Our task is to find the biaxial strain in the (001) plane at which NaNiO2 (C2/m) has a volume per atom of 9.96 Å³, within 0.04 Å³. We shall do this by running SevenNet-l3i5 calculations in SevenNet. Runs are possible at -3.6, -2.4, -1.2 and 0 %, and at no other settings in between or beyond these.

The first run, at 0 %, gives 10.25 Å³.

At the moment the value is too high. It helps to recall that stretching a crystal usually gives it more volume. Following this, we choose −2.4 %, and the result is 9.89 Å³.

With the target bracketed by −2.4 % and 0 %, the next setting is −1.2 %, which gives 10.07 Å³.

No setting meets the tolerance. The target of 9.96 Å³ falls between the results for −2.4 % and −1.2 %, which are next to each other in the list of settings. Of these, −2.4 % comes closest, giving 9.89 Å³. Drawing a straight line between the two results suggests the target would be reached at roughly −1.9 %.